Here the question is at what biaxial strain in the (100) plane the strain normal to the plane of Th3Si2 (P4/mbm) comes to -1.1 % within 0.1 %, and it is answered by r2SCAN calculations run in the unnamed plane-wave code. Only the settings -2, -1, +1 and +2 % were accessible in the calculations.

At +2 %, the initial value is -1.3 %. It is known that a crystal that is stretched in a plane usually gets thinner across it. With the current value too low, -1 % is chosen next and yields 0.7 %. A run at +1 %, between -1 % and +2 %, whose results enclose the target, gives -0.7 %. Between the adjacent settings +1 % and +2 % the results enclose -1.1 % without either lying within the tolerance. A linear estimate between them gives about +1.7 %. The closest of the computed results is -1.3 %, obtained for +2 %.